On the share of Ca replaced by Pb at which CaF2 (fluorite) attains a prescribed heat capacity at 300 K

For CaF2 (fluorite), the aim is a heat capacity at 300 K of 24.0 J/(K·mol of atoms), within 0.1 J/(K·mol of atoms), and the quantity to be varied is the share of Ca replaced by Pb. The calculations were carried out at the r2SCAN level in VASP 6.6.1. Calculations are, however, available only at 0, 25, 50, 75 and 100 %, so the answer must be drawn from these settings alone.

A first calculation at 75 % produces 24.2 J/(K·mol of atoms).

To learn how the value responds, a second calculation is carried out at 50 %, the first having come out too high. It yields 23.5 J/(K·mol of atoms). No setting meets the requirement. The target of 24.0 J/(K·mol of atoms) lies between the results for 50 % and 75 %, which are neighbouring settings, but neither result is within the tolerance. The closer of the two is 75 %, with 24.2 J/(K·mol of atoms). Linear interpolation between them reaches the target at about 68 %.